## Screening crystals that contain nickel for a given Fermi velocity

The aim is to find, among 11 crystals that contain nickel, one with a Fermi velocity of 2.862 ×10⁵ m/s to within 0.100 ×10⁵ m/s. Each candidate is calculated in turn with PBE in VASP.

Below is the volume per atom of each candidate, as obtained in earlier calculations.

| candidate | volume per atom (Å³) |
|---|---|
| InNi2Sb (P-6m2) | 17.63 |
| AlNiRh (P3m1) | 13.13 |
| NiAs2 (fluorite) | 16.82 |
| Ni2Pt (CdI2 type) | 12.82 |
| LiFeNiPt (Pmmm) | 12.57 |
| Fe2NiPt (Pmmm) | 12.71 |
| CaNiSO (Pmmm) | 16.77 |
| CoNi2Pt (C2/m) | 12.28 |
| GaNiCuPd (F-43m) | 13.10 |
| MgZnFeNi (Pmm2) | 13.57 |
| TiGaNiCu (P4mm) | 13.77 |

Among crystals that contain nickel, a larger volume per atom has mostly gone with a higher Fermi velocity in earlier results, and the search uses this as a guide. We begin with InNi2Sb, which gives 6.039 ×10⁵ m/s. To bring the value down, the next candidate has a smaller volume per atom. This is CoNi2Pt at 12.28 Å³, giving 2.522 ×10⁵ m/s. A linear estimate from the last two results gives a volume per atom of about 12.80 Å³. The closest remaining candidate is Ni2Pt, at 12.82 Å³, which yields 2.809 ×10⁵ m/s. With this, the crystal that was looked for is found.